A crystal with a given band gap among crystals of space group R3m

Goal: a band gap of 0.98 eV, within 0.02 eV, among 11 crystals of space group R3m. Candidates are calculated singly with RPBE+D3 in GPAW.

The mean nearest-neighbour distance of every candidate is already known from earlier calculations. The table lists these values.

```
candidate  mean nearest-neighbour distance (Å)
InTe                                    2.8331
Sb2Te2S                                 2.9158
SiSnC2                                  1.9621
Bi2Te2S                                 2.9899
GaSe                                    2.4764
GaTlTeSe                                2.6774
SnPbSbP                                 2.6647
GaInP2                                  2.4361
InSe                                    2.6782
Bi2Te2Se                                3.0397
SnPbAsP                                 2.6101
```

For crystals of space group R3m, earlier results link mean nearest-neighbour distance and band gap: where the mean nearest-neighbour distance is larger, the band gap is mostly smaller. This trend guides the choice. For the first candidate, SnPbSbP, the result is 0.65 eV. The result is too low. With a smaller mean nearest-neighbour distance of 2.4361 Å, GaInP2 is next and gives 0.69 eV. This is too low, so the next candidate has a smaller mean nearest-neighbour distance: SiSnC2, at 1.9621 Å. It gives 0.98 eV. Its value matches the target of 0.98 eV within the tolerance, so this is the crystal we were looking for.